PET-MAD-S 1.6 calculations in UPET 0.3.1, done one candidate at a time, are used to find which of 12 crystals that contain sulfur has a longitudinal speed of sound within 0.10 km/s of 4.22 km/s. Each candidate is listed with its mean atomic mass, which is known beforehand.

| candidate | structure | mean atomic mass (u) |
|---|---|---|
| ZnCd3TeSe2S | Pm | 90.0 |
| Nb2SeS | P-6m2 | 74.2 |
| Cu2GeSe2S | Imm2 | 65.0 |
| As3Se2S | P-3m1 | 69.1 |
| ZnGeCS | Pmm2 | 45.5 |
| Na4Ag4Te2SeS | I4mm | 74.1 |
| Mg3Zn3Se2S4 | P3m1 | 46.3 |
| Tl2SnAs2S6 | P-3 | 79.1 |
| In2Se2S | P1 | 83.9 |
| WS2 | Fd-3m | 82.7 |
| ScInAg2S4 | P222_1 | 63.0 |
| HfS2 | Fd-3m | 80.9 |

Among crystals that contain sulfur, a higher mean atomic mass has mostly gone with a lower longitudinal speed of sound in earlier results. This guides which candidate to try next.

The search begins with Cu2GeSe2S, for which the longitudinal speed of sound is 4.47 km/s.

The value is too high. As3Se2S, whose mean atomic mass is higher at 69.1 u, comes next and gives 4.23 km/s.

The result is within the tolerance, so this is the crystal we were looking for.